# Target density: a search through crystals that contain titanium

Goal: among 11 crystals that contain titanium, a crystal with a density of 6.04 g/cm³ (within 0.20 g/cm³). Each candidate was run singly with MACE-MPA-0 in MACE 0.3.16.

Listed below is the mean atomic mass of each candidate, known in advance.

```
candidate     structure  mean atomic mass (u)
Hf2TiN3            Immm                    74
TiTaNb4N6          P3m1                    57
Ti2CuW2              Cm                   105
Ba4Ti3SnO12         R3m                    50
ZrHfTiN3          P-3m1                    60
HfTiO4             Pnc2                    48
LiTiPt2         Heusler                   111
Ce3TiO8          P4/mmm                    50
LaTiNO2      I2_12_12_1                    47
ZrTiC2             Pmmn                    41
Hf2TiGeO8         P-4m2                    50
```

For crystals that contain titanium, earlier results showed mean atomic mass and density rising together: where the mean atomic mass was higher, the density was mostly higher as well. The candidates were chosen accordingly. Started with Ti2CuW2, which gave 11.37 g/cm³. To bring the value down toward the target, a lower mean atomic mass was tried: Ba4Ti3SnO12, at 50 u, which gave 6.07 g/cm³. Its result lay within the tolerance, so this was the crystal looked for. The search ended after two runs.